Tuning the density of GeSb2S4 (R3m) by pressure

This search determines the pressure that gives GeSb2S4 (R3m) a density of 5.11 g/cm³ within 0.03 g/cm³. Each run is an r2SCAN+rVV10 calculation in the unnamed plane-wave code. The available settings are limited to 0, 1.5, 3 and 6 GPa.

The initial run is at 0 GPa. It gives 4.53 g/cm³. The value so far is too low. Since pressure raises the density, the next setting is 1.5 GPa, which gives 4.71 g/cm³. The linear estimate from the last two runs is about 4.8 GPa. The closest setting that can be run is 6 GPa, and it gives 5.09 g/cm³. The value falls inside the tolerance, which ends the search.